We have 12 crystals of space group P4mm. We want one with a density of 11.86 g/cm³, give or take 0.20 g/cm³. Each candidate is calculated separately with PET-OMat-S in UPET. Before any run, we have the mean atomic mass of each candidate. It is listed below.

```
candidate   mean atomic mass (u)
NiPtRu3Si5                  69.7
AlGaIrRu                    97.5
Ru4GeB                      81.3
Fe4CoNi2Pt                  74.3
VAlCoCu                     50.1
AlNiCuAg                    64.3
Ba2ZrTiO6                   51.0
CoNiSi2                     43.4
MoBiN3                      69.4
MnCo2Ni                     57.9
Ni3PdPt4                   132.9
MgNbOs2C4                   68.2
```

Earlier results give us a hint for crystals of space group P4mm. Those with a higher mean atomic mass mostly have a higher density as well. We let this guide the choice.

The search begins with VAlCoCu. Its density is 6.72 g/cm³.

That is too low. So we want a crystal whose mean atomic mass is higher. We take AlGaIrRu, with a mean atomic mass of 97.5 u. It gives 11.74 g/cm³.

This meets 11.86 g/cm³ within the tolerance. So the search has found its crystal.